Calculations with MACE-MPA-0 in MACE were performed for one candidate at a time, to identify which of 11 crystals of space group R-3m has a mean nearest-neighbour distance of 2.56 Å within 0.03 Å.

For all candidates, the mean atomic mass is already known and is given in the following table.

| candidate | mean atomic mass (u) |
|---|---|
| Ba3Nb2O8 | 55.8 |
| Li7AuO4 | 25.8 |
| Hf4C3O | 95.7 |
| Hf5As4C | 120.4 |
| NiAgO2 | 49.6 |
| Si5CN8 | 18.9 |
| SrCdF4 | 46.0 |
| Hf3Sb2 | 155.8 |
| Al3InCd2O8 | 39.2 |
| Al3Ni | 34.9 |
| Zn2PdPtO4 | 62.0 |

Among crystals of space group R-3m, a higher mean atomic mass has mostly gone with a larger mean nearest-neighbour distance in earlier results, and the selection was made accordingly.

1. Starting with NiAgO2, the mean nearest-neighbour distance comes out as 2.01 Å.
2. To raise the result, a candidate with a higher mean atomic mass was selected: Hf4C3O, with 95.7 u. It gives 2.26 Å.
3. The linear estimate from the last two results is a mean atomic mass of about 151.0 u. The closest remaining candidate is Hf3Sb2, with 155.8 u, and it yields 2.96 Å.
4. A straight line through the last two results puts the target at a mean atomic mass of about 121.5 u. Of the remaining candidates, Hf5As4C (120.4 u) comes nearest and gives 2.58 Å.

With this result within the tolerance, the search is complete. It required four runs.